### Finding a crystal with a given substitution energy among cadmium-doped crystals that contain phosphorus

Among 11 cadmium-doped crystals that contain phosphorus, which one has a substitution energy close to 1.45 eV? We accept anything within 0.04 eV. Each run is a PET-MAD-S 1.6 calculation in UPET.

First, the known values. Earlier calculations give each candidate's change in volume per atom, as listed here.

| candidate | crystal structure | defect | change in volume (%) |
|---|---|---|---|
| LiNi2P2 | I4/mmm | Cd-doped, cell of 25 atoms | 1.9 |
| Al2InP3 | P3m1 | Cd-doped, −2.4% biaxial strain in the (0001) plane, cell of 24 atoms | 0.2 |
| AlInP2 | I-42d | Cd-doped, cell of 32 atoms | 0.0 |
| Al2InAsP2 | Imm2 | Cd-doped, cell of 30 atoms | -0.2 |
| AlIn3As3P | P3m1 | Cd-doped, cell of 32 atoms | -0.1 |
| Ga2In2AsP3 | R3m | Cd-doped, cell of 32 atoms | -0.2 |
| AlGa3PN3 | P3m1 | Cd-doped, cell of 32 atoms | 2.2 |
| AlInSbP | P3m1 | Cd-doped, cell of 36 atoms | -0.7 |
| AlGaAsP | Pmm2 | Cd-doped, cell of 32 atoms | 1.3 |
| Al2In2AsP3 | Pmm2 | Cd-doped, cell of 32 atoms | 1.3 |
| InPt5P | P4/mmm | Cd-doped, cell of 28 atoms | 0.0 |

Among cadmium-doped crystals that contain phosphorus, earlier results link the two properties. A larger change in volume per atom mostly comes with a higher substitution energy. That guides the next choice.

1. First up is Cd-doped Al2InP3, which gives 0.78 eV.
2. The result is too low, so the next change in volume per atom should be larger. Cd-doped AlGaAsP has 1.3 %. It gives 1.45 eV.

That is close enough to the target. This crystal is the one, and it took two runs to find.